The aim was to find the pressure for which the volume per atom of MgAuSn (half-Heusler) equals 20.979 Å³ to within 0.070 Å³. To this end, PBE+D3(BJ) calculations were run with CP2K. Calculations can be performed only at the following settings: 0, 1.5, 3, 4.5 and 6 GPa.

A first calculation was made at 0 GPa, yielding 22.466 Å³. A value that is too high has been obtained up to this point. Since pressure lowers the volume per atom, the setting 1.5 GPa is selected next, and the result is 22.041 Å³. The previous change proved too small. Proceeding in the same direction, a run at 3 GPa was carried out and yielded 21.659 Å³. According to a straight line through the last two runs, the target lies at about 5.7 GPa. The closest setting available, 6 GPa, gave 20.993 Å³. The tolerance is met, and the search is concluded with four runs in total.

The runs are summarized below in chronological order.

\begin{tabular}{lr}
\hline
pressure (GPa) & volume per atom (Å³) \\
\hline
0 & 22.466 \\
1.5 & 22.041 \\
3 & 21.659 \\
6 & 20.993 \\
\hline
\end{tabular}